Among 8 crystals of space group Fmmm, we search for one with a minimum direct gap of 0.880 eV, within 0.100 eV. Candidates are calculated one at a time with PBEsol in GPAW.

From earlier calculations, the candidates have the following volumes per atom.

```
candidate    volume per atom (Å³)
SiGeO4                       19.8
BaTeSe                       34.1
Rb2Pd3S4                     24.2
SnSiO4                       23.0
HfSiO4                       23.9
Cs2PdPt2Se4                  28.5
Rb2Pt3S4                     24.7
GaTlTeSe                     27.5
```

In crystals of space group Fmmm, earlier results link a larger volume per atom mostly to a smaller minimum direct gap. This trend guides which candidate comes next. SnSiO4 comes first and gives 2.429 eV. Too high, so we move to a larger volume per atom: GaTlTeSe, with 27.5 Å³, gives 0.183 eV. The last two results, joined by a straight line, point to a volume per atom of about 26.1 Å³. The nearest candidate left is Rb2Pt3S4 (24.7 Å³), which gives 1.434 eV. After three runs, the search ends without a match. The results so far and the rule guiding the search place the wanted volume per atom between 24.7 Å³ and 27.5 Å³, and no untried candidate falls in that range. The closest result was that of Rb2Pt3S4, at 1.434 eV.